At which biaxial strain in the (0001) plane does In6As5P (P3m1) attain a density of 5.42 g/cm³ (tolerance 0.02 g/cm³)? This is addressed with PET-OMAD-S calculations performed in UPET 0.3.1. Calculations are available only at the following settings: -2.4, -1.2, 0, +1.2 and +2.4 %.

The search starts at +2.4 %, giving 5.27 g/cm³. The current value is too low. Since stretching a crystal usually lowers its density, the next run uses +1.2 % and gives 5.36 g/cm³. From a straight line through the last two runs, the target lies at about +0.4 %. The run at 0 %, the closest available setting, gives 5.45 g/cm³. The search ends without a match. Adjacent settings 0 % and +1.2 % bracket the target of 5.42 g/cm³, yet both results fall outside the tolerance. The nearest result is 5.45 g/cm³, from 0 %, and a straight line between the two reaches the target near +0.4 %.